At which biaxial strain in the (100) plane does the density of WMo4S10 (Cm) come to 5.63 g/cm³, within 0.01 g/cm³? This is determined with PBE+D3(BJ) in VASP. No settings other than 0, +1, +2 and +3 % were considered in the runs.

A first run at 0 % gives 5.71 g/cm³.

The result is too high, and stretching a crystal usually lowers its density. The next setting is therefore +1 %, for which 5.63 g/cm³ is obtained.

This is within the tolerance, and the search is ended.